We have 10 crystals that contain tin, and we want the one whose Debye temperature comes to 259 K, give or take 10 K. Each candidate gets its own LDA calculation in GPAW.

Here is the volume per atom for each candidate, known from earlier calculations:

| candidate | volume per atom (Å³) |
|---|---|
| Pd3Sn (Cu3Au type) | 15.28 |
| Si5Sn (P3m1) | 21.75 |
| KSnP (P6_3mc) | 27.54 |
| Ba2ZrSnO6 (Fm-3m) | 13.86 |
| Ni3Sn (Cu3Au type) | 11.99 |
| BaSnO3 (cubic perovskite) | 13.58 |
| Mg2SnS3 (P-3m1) | 19.06 |
| SnSe (rock salt) | 25.36 |
| Sn3As4 (P-43m) | 26.19 |
| SiSn3C4 (P-43m) | 13.95 |

For crystals that contain tin, earlier results suggest that a larger volume per atom mostly goes with a lower Debye temperature. That tells us which candidate to try.

First up is Ba2ZrSnO6, with a Debye temperature of 529 K. The result exceeds the target. The next choice, KSnP, has a larger volume per atom of 27.54 Å³ and gives 264 K. So this crystal is the one we wanted, and we are done.